### Looking through point defects in crystals that contain ruthenium for a given substitution energy

The question is which of 9 point defects in crystals that contain ruthenium reaches a substitution energy of 3.09 eV within 0.10 eV. Each candidate gets its own MACE-MPA-0 calculation in MACE. I list the change in volume per atom of each candidate here, as known from earlier calculations.

| candidate | crystal structure | defect | change in volume (%) |
|---|---|---|---|
| LaAl2Ru2B | P4/mmm | Co-doped, cell of 24 atoms | −1.1 |
| Sr2RuO4 | I4/mmm | P-doped, cell of 35 atoms | 3.4 |
| SrRuO3 | Imma | K-doped, cell of 30 atoms | −0.4 |
| Al2NiRu | P4/mmm | Ir-doped, cell of 32 atoms | −0.1 |
| Ru3OsB8 | Amm2 | Fe-doped, cell of 36 atoms | −0.8 |
| AlRuO4 | P2_1/c | S-doped, cell of 36 atoms | 2.3 |
| Al4NiPtIrRu | Pmmm | Au-doped, cell of 32 atoms | 0.6 |
| TaAlRu2 | P4/mmm | Nb-doped, cell of 32 atoms | 0.1 |
| Ru4Si3Ge | R3 | Bi-doped, cell of 32 atoms | 3.3 |

For point defects in crystals that contain ruthenium, earlier results suggest that the substitution energy is mostly higher when the change in volume per atom is larger. I pick the next candidate with this in mind. The first run, on Ir-doped Al2NiRu, gives −0.62 eV. The value falls short, so the next candidate is P-doped Sr2RuO4, with the larger change in volume per atom of 3.4 %. I get 4.44 eV. Going by a straight line through the last two results, the target lies near a change in volume per atom of 2.5 %. The closest remaining candidate is S-doped AlRuO4, at 2.3 %, which gives 3.07 eV. I stop at S-doped AlRuO4, which gives 3.07 eV, close enough to 3.09 eV. I needed three runs.